Locating a chosen effective hole mass among crystals that contain mercury

We screen 14 crystals that contain mercury for an effective hole mass of 0.45 mₑ, with a tolerance of 0.04 mₑ. Each calculation uses r2SCAN+D3(BJ) in GPAW and treats a single candidate. Known values of the minimum direct gap, from earlier calculations, are listed for each candidate in the table.

\begin{tabular}{lrr}
\hline
candidate & structure & minimum direct gap (eV) \\
\hline
HgPbSe2 & R3m & 0.9 \\
Ga2HgS4 & I-4 & 2.1 \\
HgI2 & P4\_2/nmc & 1.6 \\
CdHgSeS & P3m1 & 0.3 \\
HgO & P3\_221 & 1.6 \\
HgSnSe2 & R3m & 0.5 \\
HgBr & I4/mmm & 2.9 \\
Hg2TeO3 & Pma2 & 2.7 \\
Ga2HgTe4 & I-4 & 1.2 \\
HgCl & I4/mmm & 3.3 \\
HgS & P3\_221 & 1.6 \\
HgPbTe2 & R3m & 0.9 \\
HgTe & P3\_221 & 0.9 \\
Hg2ICl & I4mm & 2.8 \\
\hline
\end{tabular}

In earlier results for crystals that contain mercury, a larger minimum direct gap usually accompanies a larger effective hole mass. Candidates are chosen with this in mind.

Hg2ICl is calculated first. The result is 0.79 mₑ.

This exceeds the target. The next candidate has a smaller minimum direct gap. We choose Ga2HgS4, with 2.1 eV, which yields 0.45 mₑ.

The search is complete after two runs, as this crystal meets the target within the tolerance.